Calculations with PBE in VASP are used to find the biaxial strain in the (001) plane for which GaInTeS (Pm) attains a density of 4.55 g/cm³, to within 0.01 g/cm³. The settings considered here are restricted to 0, +0.8, +1.6 and +2.4 %.

The first run, at 0 %, yields 4.59 g/cm³. It is known that stretching a crystal usually lowers its density. With the current value too high, the calculation was therefore repeated at +0.8 %, which yielded 4.55 g/cm³. The result is therefore sufficiently close to the target of 4.55 g/cm³, and no further runs were needed.